The aim is to find the pressure at which the maximum zone-centre phonon frequency without LO shift of ScInW2O8 (P-3m1) reaches 1030.54 cm⁻¹ within 3.00 cm⁻¹. Each run uses r2SCAN in the unnamed code. Only the settings 0, 2, 4, 6 and 8 GPa are available for calculation.

Run 1 is at 0 GPa and gives 1012.95 cm⁻¹. At the starting setting, which lies at one end of the range, the value came out too low. All remaining candidates lie on one side of this setting. Of these, 4 GPa was run next. Its result is 1038.88 cm⁻¹. The last two runs, joined by a straight line, point to about 2.7 GPa. The closest available setting, 2 GPa, gives 1025.99 cm⁻¹. The search ends without a setting that meets the tolerance. The two neighbouring settings 2 GPa and 4 GPa bracket the target of 1030.54 cm⁻¹. Their results both lie outside the tolerance. The closest result is 1025.99 cm⁻¹, obtained with 2 GPa. Interpolating linearly between them gives about 2.7 GPa.